At what share of Fe replaced by Ni does the distance to the site's neighbours of MnFe2Co (P2/m) come to 2.4739 Å (within 0.0003 Å)? To find out, we ran PBE calculations in the unnamed code. The available settings are 0, 6.25, 12.5 and 25 %, and no others can be run.

The first run, at 25 %, gives 2.4823 Å. With the first run at one end of the range and its value too high, the remaining choices all lie on one side. Running 6.25 % gives 2.4731 Å.

We now know the target is somewhere between 6.25 % and 25 %. A run at 12.5 % gives 2.4739 Å. With that, the result is inside the tolerance and no further runs are needed.